The aim here is a volume per atom of 19.116 Å³ for Hf3W3Sb2 (R32), accurate to 0.050 Å³, and the setting to vary is the share of Sb replaced by Bi. All runs use PBE in Quantum ESPRESSO. The calculations are limited to a fixed set of settings, namely 0, 25, 50, 75 and 100 %, and no values in between are available.

At 0 %, the starting point, the result is 18.871 Å³.

The first run used a setting at one end of the available range, and its value came out too low. Only settings on one side remain, so the next run uses 25 %. It gives 19.113 Å³. That lies within the tolerance of the target, so the search ends here.